Search over strain along a shortest lattice vector under uniaxial stress for a chosen work function of HfSnSeS3 (single layer)

Goal: find the strain along a shortest lattice vector under uniaxial stress that brings the work function of HfSnSeS3 (single layer) to 6.231 eV, give or take 0.010 eV. Method: PBEsol, code: GPAW. Calculations can be done at -2, -1, 0 and +1 %, and at no other setting.

A first calculation at −1 % yields 6.115 eV. Too low, but one point says nothing about the direction. A second run at 0 % gives 6.193 eV. Right direction, too small a step. So we continue to +1 % and get 6.233 eV. The result lies within the tolerance, and we stop the search at this point. Interpolation between our runs puts the exact value of 6.231 eV at roughly +0.95 %.